## Choosing the biaxial strain in the (110) plane for a target band gap in Zr2HfTiO8 (I-42m)

Our goal here: a band gap of 3.398 eV for Zr2HfTiO8 (I-42m), within 0.002 eV, by choosing the right biaxial strain in the (110) plane. All runs are done with PBE in CP2K 2026.2. Before running these calculations, we relaxed all structures with PBEsol. You can pick from -3, -2, -1 and 0 %, and no other settings are possible for the runs.

The first run, at −1 %, gives 3.425 eV. We are above the target and do not yet know which way to go, so we also run at −3 %. That gives 3.391 eV. Since the target falls between the runs at −3 % and −1 %, the next run is at −2 %, between the two. The result is 3.397 eV. That is close enough to 3.398 eV, and the search ends after three runs.

For reference, here are all of the runs in the order they were carried out.

| strain (%) | band gap (eV) |
|---|---|
| −1 | 3.425 |
| −3 | 3.391 |
| −2 | 3.397 |